To find the strain along [110] under uniaxial stress that gives Ta (bcc) a mean nearest-neighbour distance of 2.892 Å within 0.001 Å, I ran a series of BLYP calculations with SIESTA 5.4.2. Only a fixed set of settings could be run, namely 0, +0.8, +1.6 and +2.4 %.

At 0 %, the first calculation yielded 2.900 Å. Since the first result, taken at the outermost setting, was too high, only one direction was left to explore. The next run used +1.6 % and returned 2.884 Å. According to a linear estimate, the target lies at about +0.80 %. The run at +0.8 %, as close to this as the settings allow, gave 2.892 Å. Since this value lies within the tolerance, no further runs were needed, and the search took three runs in total.

The runs described above are listed below in the order in which I carried them out.

```
strain (%),mean nearest-neighbour distance (Å)
0,2.900
1.6,2.884
0.8,2.892
```